This part of the report searches 11 crystals of space group Pmm2 that contain molybdenum for one with a density of 10.52 g/cm³, within 0.40 g/cm³, and the density of each candidate is calculated in turn with PBEsol in Quantum ESPRESSO.

The table below lists the known mean atomic mass of all the candidates.

| candidate | mean atomic mass (u) |
|---|---|
| Re3Mo | 163.6 |
| TaMoCN | 75.7 |
| TaWMo2As4 | 107.0 |
| Ti4V3MoN4 | 41.4 |
| CuIrWMo | 133.9 |
| NbW2MoC4 | 75.6 |
| Ti2TaMoSi4 | 60.6 |
| HfTi2MoSi4 | 60.3 |
| PdPt3Mo2 | 147.3 |
| Mo2AsP | 74.4 |
| Nb3AlPtMo3 | 98.6 |

Among crystals of space group Pmm2 that contain molybdenum, previous results suggest that when the mean atomic mass is higher, the density is mostly higher too, so this relation was used to select candidates.

Starting with Ti2TaMoSi4, the density comes out as 6.85 g/cm³.

The result is too low, which points to a higher mean atomic mass. The next candidate is therefore Nb3AlPtMo3, with a mean atomic mass of 98.6 u, and it gives 10.29 g/cm³.

Since this result lies within the tolerance, this crystal is the one being looked for, and the search was complete after two runs.